Which of 16 crystals that contain selenium has a minimum direct gap of 0.90 eV, within 0.04 eV? The candidates are calculated one by one with rev-vdW-DF2 in VASP. Values of the mean nearest-neighbour distance, known from earlier calculations, are tabulated below for all candidates.

```
candidate      structure  mean nearest-neighbour distance (Å)
ScGeBi3Se7          P3m1                                 2.82
PtSn2SeS5           P3m1                                 2.55
MgGeTeSe           P-6m2                                 2.66
Ti2Tl2AsPSe10         Cm                                 2.45
MoSeS              P-6m2                                 2.48
PdSeO3            P2_1/m                                 1.81
GeSe                 R3m                                 2.67
Sn3Se2S4             P-1                                 2.62
Ga5In3Se6S2         P3m1                                 2.52
Sn6Se5S             Amm2                                 2.72
Zr3Hf2Se3S7         P3m1                                 2.58
Sn4SeS3             Imm2                                 2.64
GePbSeS           Pmn2_1                                 2.73
GeSnSeS           Pmn2_1                                 2.62
Bi4Te5Se            R-3m                                 3.10
InGe2SbSe5          P3m1                                 2.78
```

Within crystals that contain selenium, earlier results show a smaller minimum direct gap mostly accompanying a larger mean nearest-neighbour distance, which guides the selection. The search begins with GeSe, which gives 0.44 eV. As the value falls short of the target, the next candidate is chosen with a smaller mean nearest-neighbour distance. This is Ti2Tl2AsPSe10 (2.45 Å), which yields 0.69 eV. This is too low, so a crystal with a smaller mean nearest-neighbour distance is taken next: PdSeO3, whose mean nearest-neighbour distance is 1.81 Å. It gives 1.32 eV. After three runs, no crystal satisfying the criterion has been found. The results obtained and the rule that directed the search indicate a mean nearest-neighbour distance in the range from 1.81 Å to 2.45 Å for the wanted crystal. No candidate that has not yet been tried lies in this range. The nearest value recorded is 0.69 eV, for Ti2Tl2AsPSe10.